We screen 15 crystals of space group Pmmm for a bulk modulus of 218.10 GPa, within 5.00 GPa, calculating one candidate after another with MACE-MPA-0 in MACE. Earlier calculations provide the volumes per atom below for the candidates.

| candidate | volume per atom (Å³) |
|---|---|
| MnFe2Ni7Pt2 | 12.206 |
| AlCuAgPt | 14.625 |
| MnNi2Mo | 12.457 |
| BaSrZrTiO6 | 13.864 |
| Hf2TiTaSi4 | 16.426 |
| HfIr2WO8 | 11.835 |
| CdCoO2 | 12.182 |
| Co3Pt3Mo2 | 13.764 |
| CrFeRh2 | 13.230 |
| TaMoB4 | 9.004 |
| FeNi2 | 11.264 |
| Na3InO2 | 17.807 |
| Ta3Nb5 | 18.313 |
| FeCoPt2 | 13.835 |
| Fe2CoNi2Pd2Pt | 13.130 |

Earlier results for crystals of space group Pmmm show that those with a larger volume per atom mostly have a lower bulk modulus, which guides the choice. The search begins with MnFe2Ni7Pt2, at 208.08 GPa. The value is below the target. A candidate with a smaller volume per atom, HfIr2WO8 at 11.835 Å³, gives 218.02 GPa. This is within tolerance of the target, 218.10 GPa, so this crystal is the one sought. The search took two runs.